The question is which biaxial strain in the (110) plane gives ReWO6 (P4/mmm) a density of 7.354 g/cm³, with a tolerance of 0.030 g/cm³. Runs with PET-MAD-S 1.6 in UPET settle it. We can run the calculation only at -3, -1.5, 0, +1.5 and +3 %.

The search opens with a run at +1.5 %. It yields 7.084 g/cm³. The value so far is too low. Since stretching a crystal usually lowers its density, the next run moves to 0 %, which gives 7.215 g/cm³. The last two runs, joined by a straight line, point to roughly −1.6 %. We choose −1.5 %, the nearest available setting, and find 7.349 g/cm³. The value falls within the tolerance, which concludes the search.